### AlAs (zinc blende): reaching a target mean nearest-neighbour distance by varying the biaxial strain in the (111) plane

Search for AlAs (zinc blende): at what biaxial strain in the (111) plane is the mean nearest-neighbour distance equal to 2.4366 Å, within 0.0020 Å? Each run is an r2SCAN+D4 calculation in the unnamed code. Runs are available only at -2, -1, 0, +1 and +2 %.

The first run is at 0 %. It gives 2.4507 Å. So far the value is too high. The search moves to -1 % because stretching a crystal usually moves its atoms apart. Result: 2.4353 Å. This is within the tolerance. The search ends.